Calculations (PBE, VASP) are used to find at which strain along [100] under uniaxial stress the minimum direct gap of AlGaO3 (C2/m) equals 3.539 eV, to within 0.009 eV. Geometries: relaxed earlier with PBEsol. The available settings are limited to -1.6, -0.8, 0, +0.8 and +1.6 %.

The search begins at 0 %, which gives 3.630 eV.

Above target. To learn the direction, −0.8 % is tried next: 3.672 eV.

By a straight line through the two latest results, the target lies at about +1.73 %. The run at +1.6 %, nearest to it, gives 3.539 eV.

The value is within the tolerance, and the search was stopped here, after three runs.